Looking through crystals of space group Cm for a given band gap

We have 9 crystals of space group Cm and want one whose band gap is 0.99 eV, give or take 0.10 eV. We calculate the band gap for one candidate after another with PBEsol in GPAW. We take the crystal structures as relaxed beforehand with PBE, and compute everything here on top of them. We already know the mean atomic mass of every candidate, so we list it here:

```
candidate    mean atomic mass (u)
ScAlGa2O6                      31
Si2GeC                         35
Si11C                          27
FePtB                          87
ZrTi3O8                        30
ScAl2GaSiO8                    25
GaAl3N4                        26
Si2Ge3Sn2C                     65
TaBi2PO8                       63
```

If we look at earlier results for crystals of space group Cm, a higher mean atomic mass mostly comes with a smaller band gap. We choose the next candidate with that in mind.

We try Si2GeC first and find 0.00 eV.

Since we're below the target, we try GaAl3N4, with its lower mean atomic mass of 26 u. It gives 3.33 eV.

We take a linear estimate through the last two results: a mean atomic mass of about 32 u. The best match left is ScAlGa2O6, at 31 u, which gives 3.00 eV.

Here the search comes up empty. The rule and the data so far tell us to look for a mean atomic mass between 31 u and 35 u. We go through the remaining candidates, and none of them lies there. Of all the results, the value for Si2GeC, 0.00 eV, comes nearest.